Calculations with PET-OMAD-S in UPET 0.3.1 were used to find the biaxial strain in the (001) plane at which the density of NbCo3 (Cu3Au type) came to 9.78 g/cm³, to within 0.02 g/cm³. Runs were available for -3, -2, -1 and 0 %, and only for these.

Starting at 0 %, the calculation returned 9.69 g/cm³. -1 % was run next and gave 9.79 g/cm³. It lay on the side indicated by physics, since stretching a crystal usually lowers its density and the value so far had been too low. The result lay within the tolerance of the target, so no further runs were made. Interpolation between the runs put exactly 9.78 g/cm³ at about -0.90 %.